### MgS (rock salt): setting volume per atom by biaxial strain in the (001) plane

Search over biaxial strain in the (001) plane for MgS (rock salt). Target volume per atom: 17.661 Å³ ± 0.080 Å³. Method MS2, program GPAW. Runs are possible only at -3, -1.5, 0, +1.5 and +3 %.

First run at −1.5 % gives 17.085 Å³.

As stretching a crystal usually gives it more volume, a value that is too low calls for a step toward 0 %. That run gives 17.455 Å³.

The last two runs put the target at about +0.8 % on a straight line. The closest setting, +1.5 %, gives 17.834 Å³.

Between 0 % and +1.5 % there is no further setting, and neither hits 17.661 Å³ within tolerance. Best result: +1.5 %, at 17.834 Å³. Interpolating linearly between the two gives about +0.8 % for the target.